Among 13 crystals of space group Pmm2 that contain selenium, we look for one whose volume per atom is 32.142 Å³, allowing 0.400 Å³. Each candidate's volume per atom is calculated in turn using PET-OMat-S in UPET 0.3.1. What we know beforehand is the mean atomic mass of every candidate, listed here:

\begin{tabular}{lr}
\hline
candidate & mean atomic mass (u) \\
\hline
Zn3CdTeSeS2 & 72.41 \\
K2InTlSe2O2 & 73.42 \\
Cd4TeSe2S & 95.91 \\
Zn2Cd2Te2SeS & 90.23 \\
CdHgTeSe & 129.89 \\
RbLuTeSe & 116.75 \\
Mg3ZnSeS3 & 39.18 \\
MgZnTeSe & 74.06 \\
MgMnSeS & 47.57 \\
Ba2ZrTiSe6 & 88.76 \\
Hg4TeSeS2 & 134.13 \\
MgZnCd2Te3Se & 97.03 \\
Pb2SeS & 131.36 \\
\hline
\end{tabular}

For crystals of space group Pmm2 that contain selenium, earlier results indicate that the mean atomic mass and the volume per atom mostly rise together, with a higher mean atomic mass going with a larger volume per atom. We let this guide the search. The first candidate is MgZnTeSe, whose volume per atom comes out at 28.533 Å³. That is too low, so the next candidate should have a higher mean atomic mass: Cd4TeSe2S, with 95.91 u, which gives 30.366 Å³. A straight line through the last two results puts the target at a mean atomic mass of about 117.08 u. Of the candidates left, RbLuTeSe comes nearest with 116.75 u, and it gives 44.571 Å³. On a straight line through the last two points, the target corresponds to a mean atomic mass of about 98.52 u. We therefore take MgZnCd2Te3Se, whose mean atomic mass of 97.03 u is the closest left, and obtain 32.325 Å³. This crystal satisfies the target of 32.142 Å³, which ends the search.